Search among crystals that contain titanium for a given density

Which of 11 crystals that contain titanium has a density of 8.0 g/cm³, within 0.1 g/cm³? The density is calculated with PBE in SIESTA, one candidate at a time. The mean atomic mass of the candidates, known in advance, is listed below.

| candidate | structure | mean atomic mass (u) |
|---|---|---|
| TiFeO3 | R3c | 30.3 |
| TiCo | CsCl type | 53.4 |
| ZrTi2NbO8 | C222 | 34.0 |
| TiZnO3 | R-3 | 32.2 |
| TiWSi4 | Cmme | 57.3 |
| ZrHf2TiN4 | Cmmm | 69.0 |
| Hf3TiO8 | P2/m | 59.3 |
| Ti2O3 | R-3c | 28.7 |
| ZrTiCo4Si4 | C2/m | 48.7 |
| ZrHfTi2Si4 | Pm | 59.7 |
| Li2TiCu2S4 | Cm | 35.2 |

For crystals that contain titanium, earlier results link a higher mean atomic mass to a higher density in most cases. The choice of the next candidate follows this trend.

1. Starting with TiFeO3, the result is 4.8 g/cm³.
2. The value is too low. With a higher mean atomic mass of 53.4 u, TiCo is next and gives 6.7 g/cm³.
3. The result is too low. A crystal with a higher mean atomic mass follows, Hf3TiO8 at 59.3 u, and gives 8.0 g/cm³.

This is the crystal that was looked for, and the search stops here.